The search for a given formation energy among crystals that contain titanium

Calculations with SevenNet-l3i5 in SevenNet are used to find, among 12 crystals that contain titanium, a crystal with a formation energy of −0.889 eV/atom, within 0.100 eV/atom. The candidates are treated one at a time. Previous calculations have established the mean nearest-neighbour distance of each candidate. The table below presents these values.

```
candidate      structure  mean nearest-neighbour distance (Å)
Hf3Ti3Si2C4         P3m1                               2.2922
Ti4W3MoSi8            Pm                               2.4910
Li4Ti2SiSnO10      P-4m2                               1.8428
Sc3TiO6            P-62m                               1.9731
TiMoN                 C2                               2.0651
BaTi2PbO6           Pmm2                               2.0365
TiV                 Cmmm                               2.6960
SrCaTi2O6           P4mm                               2.0340
BaSrTiSnO6          P4mm                               2.1654
TiCo2NiSi2        Pmn2_1                               2.3316
Ti3Bi           P6_3/mmc                               2.8889
TiCoAuMo            P4mm                               2.6306
```

In selecting candidates, use is made of the observation, based on earlier results for crystals that contain titanium, that a larger mean nearest-neighbour distance is mostly associated with a higher formation energy. Starting with TiV, the calculated formation energy is 0.092 eV/atom. This value is too high, so a crystal with a smaller mean nearest-neighbour distance is considered next: Ti4W3MoSi8, whose mean nearest-neighbour distance is 2.4910 Å. It gives −0.462 eV/atom. Drawing a straight line through the two most recent results, the target corresponds to a mean nearest-neighbour distance of roughly 2.3330 Å. Among the candidates left, TiCo2NiSi2, with 2.3316 Å, lies closest, and its calculation gives −0.677 eV/atom. A linear estimate from the last two results puts the target near a mean nearest-neighbour distance of 2.1744 Å. The closest remaining candidate is BaSrTiSnO6 (2.1654 Å), which yields −2.647 eV/atom. Linear estimation from the two latest results indicates a mean nearest-neighbour distance of about 2.3137 Å. Of those remaining, Hf3Ti3Si2C4 (2.2922 Å) is the nearest, and it gives −0.868 eV/atom. The deviation from the target lies within the tolerance. This crystal is accordingly the one sought, found after five runs.